For PbS (rock salt), which biaxial strain in the (001) plane brings the mean nearest-neighbour distance to 2.9728 Å, within 0.0010 Å? Each trial is an r2SCAN calculation in GPAW. The available settings are 0, +1, +2 and +3 %. There are no runs at any other setting.

First run, at +3 %: 2.9616 Å. Too low at an extreme setting means the search can only move one way. The next run uses +1 % and returns 2.9762 Å. The target is bracketed by +1 % and +3 %. The run at +2 %, between them, gives 2.9689 Å. No available setting hits 2.9728 Å within the tolerance. The two neighbours +1 % and +2 % bracket it, and of these +1 % is closer, at 2.9762 Å. Linear interpolation between them puts the target at about +1.5 %.